At which pressure does the lattice parameter a of MgHgS2 (P-4m2) come to 4.0639 Å, within 0.0030 Å? We answer this with calculations using r2SCAN in VASP. Runs are possible only at 0, 1, 2 and 4 GPa, and the search therefore stays within this set.

We start at 0 GPa and obtain 4.1218 Å. So far the value is too high. We know that pressure usually shortens the lattice parameters. The next run therefore uses 1 GPa and returns 4.1039 Å. A straight line through the two latest runs points to about 3.2 GPa. The closest available setting, 4 GPa, returns 4.0621 Å. This is close enough to the target of 4.0639 Å, and the protocol ends after three runs.